Which of 10 crystals that contain yttrium gives a maximum zone-centre phonon frequency without LO shift of 693.50 cm⁻¹? We accept results within 20.00 cm⁻¹. Calculations use PET-OMat-S in UPET 0.3.1, one candidate at a time. Each candidate comes with a known mean atomic mass, shown here.

| candidate | mean atomic mass (u) |
|---|---|
| YScAl2N4 (R3m) | 30 |
| YAlAs2 (P4/mmm) | 66 |
| Y4MnFe3Si4 (P-4m2) | 58 |
| YAl8Ni4 (I4/mmm) | 42 |
| LiY3Cd2Pd2 (R-3m) | 89 |
| Y2Ti2O7 (Fd-3m) | 35 |
| Y2SeO2 (P-3m1) | 58 |
| Y4MgScRu2 (R-3m) | 78 |
| YAl2P (P6_222) | 43 |
| Y2FeRuSi2 (P-4m2) | 65 |

For crystals that contain yttrium, earlier results link mean atomic mass and maximum zone-centre phonon frequency without LO shift. As the mean atomic mass rises, the maximum zone-centre phonon frequency without LO shift usually falls. The choice follows that link. First up is YAlAs2, with a maximum zone-centre phonon frequency without LO shift of 225.62 cm⁻¹. Below target. The next choice is YScAl2N4, with a lower mean atomic mass of 30 u. Its result is 684.90 cm⁻¹. This crystal matches the target within the tolerance. The search is done.